Which pressure brings the lattice parameter a of FeCo (CsCl type) to 2.7865 Å, give or take 0.0009 Å? Runs with PBEsol in VASP 6.6.1 settle it. The available runs cover 0, 1.5, 3 and 4.5 GPa and nothing in between.

At 0 GPa, the first calculation yields 2.7990 Å. So far the result is too high, and pressure usually shortens the lattice parameters. That points the search toward 1.5 GPa, where the value becomes 2.7926 Å. A straight line through the last two runs reaches the target at about 2.9 GPa. The nearest available setting is 3 GPa, which gives 2.7863 Å. With the target reached within the tolerance, no further runs are needed. In total the search took three runs.